Search for TiPt2Se4S2 (single layer): at what strain along a shortest lattice vector under uniaxial stress is the band gap equal to 0.56 eV, within 0.01 eV? Each run is a PBE calculation in GPAW 26.7.0. The calculations use structures relaxed beforehand with r2SCAN. Runs are available only at -2, -1, 0, +1 and +2 %.

The first run is at 0 %. It gives 0.61 eV. Too high. A second run at −2 % shows which way to go. It gives 0.50 eV. A linear estimate from the last two runs puts the target at about −0.9 %. The next run is at −1 %, the nearest setting. Result: 0.56 eV. This is within the tolerance. The search ends.

All runs are listed below in the order in which they were made.

| strain (%) | band gap (eV) |
|---|---|
| 0 | 0.61 |
| −2 | 0.50 |
| −1 | 0.56 |